# Searching crystals that contain chlorine for a crystal with the mean nearest-neighbour distance I need

Out of 12 crystals that contain chlorine, which one has a mean nearest-neighbour distance of 2.2748 Å within 0.0300 Å? Candidates are calculated one at a time with PBE+D3 in VASP 6.6.1 to answer this.

The table below gives the mean atomic mass of each candidate, which is already available.

\begin{tabular}{lr}
\hline
candidate & mean atomic mass (u) \\
\hline
CsCaCl3 (cubic perovskite) & 56 \\
CsHgCl3 (cubic perovskite) & 88 \\
Cs2Sn2Br3Cl3 (P4mm) & 85 \\
CdCl2 (R-3m) & 61 \\
CsPbCl3 (cubic perovskite) & 89 \\
Na3ClO (Pm-3m) & 24 \\
BiTeCl (P6\_3mc) & 124 \\
Cs2Sn2Br3Cl3 (P-4m2) & 85 \\
Cs2Sn2Br3Cl3 (Pmmm) & 85 \\
SnH5CN2Cl3 (Amm2) & 23 \\
Cd3Br2Cl2F2 (Fmmm) & 67 \\
BeCl2 (CdI2 type) & 27 \\
\hline
\end{tabular}

Earlier results for crystals that contain chlorine show that those with a higher mean atomic mass mostly have a larger mean nearest-neighbour distance, which helps guide the choice of the next candidate.

The first candidate is CsHgCl3, and its mean nearest-neighbour distance comes out at 2.9050 Å.

That is too high, so the next candidate should have a mean atomic mass that is lower: CsCaCl3, with 56 u. It gives 2.9387 Å.

For CsCaCl3 the value went the wrong way despite the rule of thumb, which shows that the mean atomic mass alone does not decide the outcome. Even so, the search goes on. As the result lies above the target, the search continues with SnH5CN2Cl3, where the mean atomic mass is lower at 23 u, and obtains 1.5583 Å.

That is too low, so the next candidate should have a mean atomic mass that is higher: BeCl2, with 27 u. It gives 2.2602 Å.

Since this meets the target value 2.2748 Å, the search is finished.